The aim is to find, among 10 crystals that contain titanium, a crystal with a density of states near the Fermi level of 0.165 states/eV per atom, to within 0.030 states/eV per atom. Each candidate is calculated in turn with PBE in VASP. Earlier calculations supply the following volumes per atom for the candidates.

| candidate | structure | volume per atom (Å³) |
|---|---|---|
| TiCoPtRu | Pmmm | 13.651 |
| ZrTiGe2 | Pmn2_1 | 17.649 |
| TiAlB4 | Pmmm | 8.475 |
| Ba2TiWO6 | P4/mmm | 13.266 |
| Li2TiTeO6 | Pmm2 | 11.833 |
| TiAlCoIr | Pmmm | 13.568 |
| MgTi | CsCl type | 18.926 |
| TiPdSi2 | P2_1/m | 15.169 |
| TiTaVC | R3m | 13.860 |
| Sc2TiAlO6 | P4/mmm | 10.604 |

Guide for the choice: in earlier results for crystals that contain titanium, crystals with a larger volume per atom have mostly had a higher density of states near the Fermi level. The first candidate is TiCoPtRu, and its density of states near the Fermi level comes out as 1.022 states/eV per atom. Too high. I pick Sc2TiAlO6, with a smaller volume per atom of 10.604 Å³, and get 0.337 states/eV per atom. That is too high, so I turn to a crystal with a smaller volume per atom: TiAlB4, at 8.475 Å³. It gives 0.155 states/eV per atom. That puts it within the tolerance of the target, so this is the crystal sought, found after three runs.